## A target band gap among crystals that contain cadmium

We ask which of 11 crystals that contain cadmium has a band gap of 0.753 eV, within 0.030 eV. We compute the band gap for one candidate at a time with PBE+D3 in Quantum ESPRESSO. The geometries come from an earlier relaxation with PBEsol.

For guidance, the known mean atomic mass of each candidate appears below.

```
candidate           mean atomic mass (u)
Cd2TeSe (R3m)                        108
CdHgTeS (R3m)                        118
Zn3Cd2Se2S3 (R3m)                     68
Mg3Cd2Te2Se3 (R3m)                    79
CdHgTeSe (R3m)                       130
MgCd3Te2Se2 (P3m1)                    97
Cd5SeS4 (R3m)                         77
Cd6TeSe3S2 (P31m)                     92
ZnCd2SeS2 (I-4m2)                     72
CdTe (zinc blende)                   120
CdHgTeSe (Amm2)                      130
```

In earlier results for crystals that contain cadmium, a higher mean atomic mass usually accompanies a smaller band gap. Candidates are chosen with this in mind.

Mg3Cd2Te2Se3 is calculated first. The result is 0.616 eV. The result is too low. We therefore pick a crystal with a lower mean atomic mass: ZnCd2SeS2, at 72 u. It gives 1.065 eV. A straight line through the last two results puts the target at a mean atomic mass of about 77 u. Among the remaining candidates, Cd5SeS4 comes nearest, at 77 u. It gives 0.747 eV. This crystal is therefore the one sought, and the search ends.